This search looks for an effective electron mass of 0.178 mₑ, within 0.020 mₑ, among 8 crystals that contain caesium. Each candidate is calculated in turn with r2SCAN+D3(BJ) in GPAW 26.7.0.

The following table lists the minimum direct gap of every candidate from earlier calculations.

| candidate | structure | minimum direct gap (eV) |
|---|---|---|
| Cs2SiF6 | Fm-3m | 8.2 |
| CsPbCl3 | cubic perovskite | 2.3 |
| Cs2SnI4BrCl | I4mm | 0.7 |
| CsSnI2Br | P4/mmm | 0.4 |
| Cs2GeF6 | Fm-3m | 7.3 |
| Cs2SnF6 | Fm-3m | 6.9 |
| CsPbBr3 | cubic perovskite | 1.9 |
| CsPbI3 | cubic perovskite | 1.6 |

Previous results on crystals that contain caesium indicate that the effective electron mass is mostly larger where the minimum direct gap is larger. The search relies on this trend.

Our first candidate, CsSnI2Br, yields 0.073 mₑ. The result is too low. We therefore pick a crystal with a larger minimum direct gap: CsPbI3, at 1.6 eV. It gives 0.171 mₑ. The search is complete after two runs, as this crystal meets the target within the tolerance.